Memo: biaxial strain in the (0001) plane needed to reach a target density for MoS2 (R3m)

Question: at which biaxial strain in the (0001) plane does the density of MoS2 (R3m) reach 5.160 g/cm³, within 0.008 g/cm³? Calculations with PBE+D3(BJ) in VASP are used to answer it. Only the following settings can be checked: -1, -0.5, 0, +0.5 and +1 %.

Starting at -0.5 % yields 5.199 g/cm³.

At this stage the value is too high. Given that stretching a crystal usually lowers its density, 0 % is the setting to try. It returns 5.160 g/cm³. That is within tolerance of the target, so the search stops here.